Target for LaInCu2 (Heusler): a maximum zone-centre phonon frequency without LO shift of 148.5 cm⁻¹, within 0.6 cm⁻¹. I change the strain along [111] under uniaxial stress and calculate each setting with PET-OMat-S in UPET 0.3.1. My runs have to be done at one of -4.5, -3, -1.5 and 0 %.

Starting at 0 %, I get 144.8 cm⁻¹. My starting point was already at the end of the range, and the result there was too low. That leaves only one direction to go, so the next run was -1.5 %, which gave 145.7 cm⁻¹. Still short of the target after a step the right way. I tried -4.5 %, further on: 156.2 cm⁻¹. A straight line through the last two runs reaches the target at about -2.3 %. The nearest setting available is -3 %, which gives 148.9 cm⁻¹. This is within tolerance, so the search ends after four runs.